### Screening crystals that contain platinum by maximum zone-centre phonon frequency without LO shift

The aim is to find, among 10 crystals that contain platinum, a crystal whose maximum zone-centre phonon frequency without LO shift is 557 cm⁻¹ within 10 cm⁻¹. We use rev-vdW-DF2 in VASP and calculate one candidate at a time. Each candidate's mean atomic mass is available in advance, as listed below.

```
candidate     structure  mean atomic mass (u)
ZrPtSe2S2          P3m1                  84.7
PtSe2         CdI2 type                 117.7
HfPtSe2S2            Cm                  99.3
PtO2          CdI2 type                  75.7
Pt3TeSe5           P31m                 123.1
PdPtSe2S2          P2_1                  87.3
HfPtSi     half-Heusler                 133.9
PtTe2         CdI2 type                 150.1
PtGeO2             P4mm                  74.9
PtS2          CdI2 type                  86.4
```

Earlier results for crystals that contain platinum show that those with a higher mean atomic mass mostly have a lower maximum zone-centre phonon frequency without LO shift. This guides the choice of candidates.

Our first choice is Pt3TeSe5, with a result of 202 cm⁻¹.

Too low, so we pick a lower mean atomic mass. For PtO2, with 75.7 u, we get 554 cm⁻¹.

This crystal is the one we were looking for.